### A screen of crystals that contain tellurium for a target effective hole mass

Among 15 crystals that contain tellurium, one with an effective hole mass of 0.84 mₑ is sought. The tolerance is 0.03 mₑ. Calculations run one by one with VASP 6.6.1 and PBE. Earlier calculations provide the band gap for all candidates. The table gives them.

```
candidate           band gap (eV)
Ca2TeO (R-3m)                0.67
TiTeO4 (Cmmm)                0.79
Cd3TeSeS (Imm2)              0.44
Be3Cd5Te8 (Cm)               1.11
LiYTeSe (P3m1)               1.03
Ge5Te3SeS (I4mm)             0.30
CdPb6Te5Se2 (R3m)            0.75
Mg3Te2Se (P6_3mc)            1.88
Zn2CdTeSe2 (P3m1)            0.40
Pb3TeSeS (Cm)                0.56
Cd12TeSe9S2 (Cm)             0.59
Mg6CdTe5Se2 (R3m)            1.31
AlGaCu2Te4 (I-4)             0.52
Sc2Ag2TeSe3 (Fmm2)           1.35
Mg3HgTe4 (R3m)               0.67
```

This search draws on earlier results for crystals that contain tellurium. In those, the effective hole mass was mostly larger when the band gap was larger. The next candidate is chosen accordingly.

Candidate one is Pb3TeSeS. The calculated value is 0.25 mₑ.

The value is too low. The search moves to a larger band gap. For Be3Cd5Te8, with 1.11 eV, the result is 0.25 mₑ.

The target is higher. Hence Sc2Ag2TeSe3 is tried, whose band gap is larger at 1.35 eV. Its value is 0.82 mₑ.

This crystal is the one that was looked for.